# Finding the strain along [001] under uniaxial stress that gives SrSn2PbO6 (I-42m) a wanted band gap

We want the band gap of SrSn2PbO6 (I-42m) to be 1.860 eV, within 0.009 eV, and vary the strain along [001] under uniaxial stress to get there. The calculations use SCAN in VASP. Structural relaxation was done first, with PBE, and the calculations here were run on the resulting structures. The calculations are limited to -2, -1, 0, +1 and +2 %, and no other settings are possible.

We start at +2 % and obtain 1.723 eV.
First run: extreme setting, value too low. Only the settings on one side remain, so +1 % comes next. Result: 1.768 eV.
Drawing a straight line through the last two points puts the target near −1.0 %. We run at −1 %, the closest setting, and get 1.854 eV.
That is close enough to the target 1.860 eV, and the search ends after three runs.

For reference, here are the runs described above, listed in the order they were done.

| strain (%) | band gap (eV) |
|---|---|
| 2 | 1.723 |
| 1 | 1.768 |
| −1 | 1.854 |